Using vdW-DF-cx in SIESTA, I look for the strain along [001] under uniaxial stress at which SnO2 (I4/m) reaches a transverse strain of -0.298 %, within 0.050 %. Runs are available at -1.6, -0.8, +0.8 and +1.6 % and at no other settings.

The first run, at -0.8 %, gives 0.268 %. The value so far is too high. Since a crystal that is stretched in one direction usually shrinks across it, I moved to +0.8 %, which gives -0.266 %. It matches the target of -0.298 % within the tolerance. Search complete.